At which pressure does the minimum direct gap of Al2GaSb2As (Imm2) reach 1.244 eV, within 0.020 eV? Answered by HSE06@PBE calculations in GPAW. Geometries come from an earlier relaxation with PBEsol. Only 0, 1.5, 3, 4.5 and 6 GPa are available as settings.

At 0 GPa the result is 1.201 eV. Since the first run already sat at an end of the range and came out too low, the search can only move the other way. 3 GPa gives 1.392 eV. The results at 0 GPa and 3 GPa straddle the target. 1.5 GPa lies between and gives 1.308 eV. No match. The target of 1.244 eV sits between the results for the adjacent settings 0 GPa and 1.5 GPa, both outside tolerance. 0 GPa is closest with 1.201 eV. A straight line between the two results meets the target at roughly 0.6 GPa.